Using PBEsol in CP2K, we look for the share of Ga replaced by Al that brings the band gap of Ga2In3P5 (I-4m2) to 0.85 eV, with a tolerance of 0.02 eV. The available settings are limited to 0, 25, 50, 75 and 100 %.

The first calculation is done at 100 %. It comes out at 1.16 eV.

The first run already used a setting at one end of the range, and its result came out too high. That leaves only the settings on one side, so the next run uses 50 %, which gives 1.00 eV.

The last two runs, joined by a straight line, put the target at roughly 3 %. At 0 %, the closest setting to that, the result is 0.73 eV.

A straight line through the last two runs reaches the target at about 22 %. The nearest setting available is 25 %, which gives 0.85 eV.

The result is close enough to the target, so we are done after four runs.